Which of the 14 crystals that contain tungsten has a formation energy of −2.0875 eV/atom, within 0.1000 eV/atom? To answer this, candidates were calculated one after another with PBE in Quantum ESPRESSO 7.5.

The mean atomic mass of every candidate is known in advance and is given in the following table.

```
candidate	mean atomic mass (u)
HgWTeO6 (P-42_1m)	67.6
Ti5W3 (Im-3m)	98.9
InW3 (Fm-3m)	166.6
WMoO6 (P2_1/m)	47.0
Al3IrW (I4mm)	91.4
TiW2B6 (R-3m)	53.4
NaInW2O8 (I-4)	52.8
NaScW2O8 (I-4)	47.0
HfTi2WO8 (P-4m2)	48.8
Al10WMo (P312)	45.8
VWSi4 (C2/m)	57.9
WMo (R-3m)	139.9
HfWO4 (I-4m2)	71.1
WMoC (P2_12_12)	97.3
```

The selection relied on a trend seen in earlier results for crystals that contain tungsten, in which a higher mean atomic mass usually accompanies a higher formation energy. WMoC was calculated first, with a formation energy of −0.1343 eV/atom. With the result above the target, the search moved to WMoO6, whose mean atomic mass is lower at 47.0 u, and obtained −2.0256 eV/atom. As the value lies within the tolerance, this is the crystal sought, found after two runs.